**Progress report: searching crystals of two elements for a chosen density**

Using PBEsol in the unnamed plane-wave code, we calculate the density of 11 crystals of two elements one at a time until we find one at 14.15 g/cm³, within 0.20 g/cm³. To guide the choice, the table gives the mean atomic mass of every candidate, which we already have.

```
candidate	structure	mean atomic mass (u)
ScGa3	Cu3Au type	64
TiNb2	CdI2 type	78
Mn2P	I4/mcm	47
AlW2	Fmmm	132
Sn3N4	Fd-3m	59
Al5Ag	C2/m	40
AlMo	R-3m	61
TiMo5	P4/mmm	88
VRh3	P6_3/mmc	90
PbF2	Pnma	82
NaPd	Fd-3m	65
```

Earlier results for crystals of two elements show that those with a higher mean atomic mass mostly have a higher density. We use this to guide the choice of candidates. The search begins with TiNb2, with a density of 7.54 g/cm³. Too low. We therefore moved to a higher mean atomic mass and took AlW2, with 132 u. It yields 14.24 g/cm³. This is within the tolerance, so this crystal is the one sought.